Dependence of the minimum direct gap of Mo3Se5S (single layer) on biaxial strain in its plane

Calculations with PBEsol in FLEUR MaX-R8.1 are used to find the biaxial strain in its plane that gives Mo3Se5S (single layer) a minimum direct gap of 1.57 eV, with a tolerance of 0.01 eV. All structures used here had previously been relaxed with PBE. Runs are available at -0.75, 0, +0.75 and +1.5 % and at no intermediate or further settings.

At 0 %, the first calculation gives 1.50 eV.

Because the value is too low and one point does not give the direction, the next run is at −0.75 %. The result is 1.57 eV.

The result is within the tolerance, which ends the search. In total, two runs were needed.